What share of S replaced by Te gives NbWS4 (single layer) the mean nearest-neighbour distance we want?

We want the share of S replaced by Te at which NbWS4 (single layer) has a mean nearest-neighbour distance of 2.5053 Å, to within 0.0200 Å, and we find it with MACE-MPA-0 calculations in MACE. Only 0, 25, 50, 75 and 100 % are available as settings for the runs.

We start at 50 % and get 2.5362 Å. It is too high so far, but one run alone cannot tell us which way to move. A second run at 25 % gives 2.4917 Å. With this result inside the tolerance, the search is complete after two runs. If we interpolate between the runs, exactly 2.5053 Å falls at about 32.6 %.